Among 13 crystals of space group P3m1, a crystal with an effective hole mass of 1.03 mₑ within 0.05 mₑ is sought. The candidates are calculated one after another with PBEsol in CP2K 2026.2.

The following table lists the candidates together with their minimum direct gap, taken from earlier calculations.

```
candidate   minimum direct gap (eV)
Zn2CdHgS4                      0.59
HfSiC2                         1.40
MgCd3Se2S2                     0.82
YGa4BN6                        1.72
YAlN2                          2.36
HfCdN2                         1.17
Al2InAs2P                      0.80
ZrSiC2                         0.82
ZrSi7C8                        0.98
Al6SbAs3P2                     0.31
SrZrCO                         1.56
Mg4CdS5                        2.05
MgZn3Se4                       1.26
```

Among crystals of space group P3m1, a larger minimum direct gap has been found in earlier results to go mostly with a larger effective hole mass, and the selection was guided accordingly.

The first candidate is ZrSiC2, for which an effective hole mass of 0.33 mₑ is obtained.

The result lies below the target. Accordingly, SrZrCO, whose minimum direct gap of 1.56 eV is larger, is calculated next and gives 1.55 mₑ.

From a straight line through the last two points, the target is expected near a minimum direct gap of 1.24 eV. Among those remaining, MgZn3Se4 (1.26 eV) is nearest, and its calculation gives 0.27 mₑ.

Linear estimation based on the previous two results points to a minimum direct gap of about 1.44 eV. Accordingly, HfSiC2, with 1.40 eV, is calculated next, giving 1.05 mₑ.

This crystal is therefore the one that was sought, and the search was concluded after four runs.